This work finds, by PBE calculations with SIESTA, the biaxial strain in its plane for which the work function of HfTe5 (single layer) equals 4.52 eV to within 0.01 eV. The accessible settings are limited to -1.5, 0, +1.5 and +3 %.

The first run, at -1.5 %, gives 4.49 eV. An initial calculation at the limit of the range gave a value below the target. Only settings in one direction are therefore left, and +1.5 % follows with 4.56 eV. From a straight line through the two latest results, the target lies near -0.2 %. We use 0 %, the closest setting, and obtain 4.52 eV. The result agrees with the target of 4.52 eV within the tolerance, and the search is complete.